### The biaxial strain in the (0001) plane at which BaSr2Ti3O9 (P-3m1) reaches a desired band gap

At which biaxial strain in the (0001) plane does the band gap of BaSr2Ti3O9 (P-3m1) reach 1.74 eV, within 0.01 eV? Calculations with PBEsol in VASP 6.6.1 answer this. Each candidate setting must come from this list: 0, +0.75, +1.5 and +2.25 %.

A first calculation at +1.5 % yields 1.67 eV.

That is too low, and one run does not show which way to go, so we try 0 %. It gives 1.80 eV.

Drawing a straight line through the two latest points puts the target near +0.69 %. At +0.75 %, the nearest setting we can use, the value is 1.74 eV.

That is within the tolerance, so the search stops here.